**Search of films that contain arsenic by electron affinity**

Goal: an electron affinity of 3.91 eV, within 0.04 eV. Candidates: 12 films that contain arsenic. Method: LDA in CP2K, one candidate per run. Before these calculations, the structures were relaxed with PBE.

Earlier calculations provide the band gap. The table shows it for each candidate.

```
candidate	crystal structure	film	band gap (eV)
GaInAsP(100)	Pmn2_1	8.3 Å	1.14
In5Sb2As2P(11-20)	R3m	4.5 Å	1.28
Ga3As2P(010)	Imm2	6.0 Å	0.40
Ga2In3As5(100)	I-4m2	8.5 Å	0.71
Al5AsP4(11-20)	R3m	3.9 Å	2.19
Al2In3As2P3(11-20)	R3m	8.3 Å	1.29
Ga5As4P(11-20)	R3m	8.1 Å	1.05
GaAlAs2(100)	C2	20.3 Å	0.96
AlIn2AsP2(11-20)	P3m1	6.2 Å	0.63
AlGaIn3As3N2(010)	Cm	5.8 Å	0.51
Ga6As5P(010)	Cm	6.1 Å	0.34
AlGa2As3(11-20)	P3m1	8.1 Å	1.08
```

Earlier results for films that contain arsenic help here. In these, the electron affinity is mostly smaller when the band gap is larger. The first candidate is Ga3As2P(010). Its electron affinity comes out as 4.86 eV. The value is too high. A larger band gap should help, so we try Al2In3As2P3(11-20) (1.29 eV). It gives 4.13 eV. This is too high, so we need a larger band gap. Al5AsP4(11-20) has 2.19 eV. Its result is 3.93 eV. This crystal fits. The search stops here.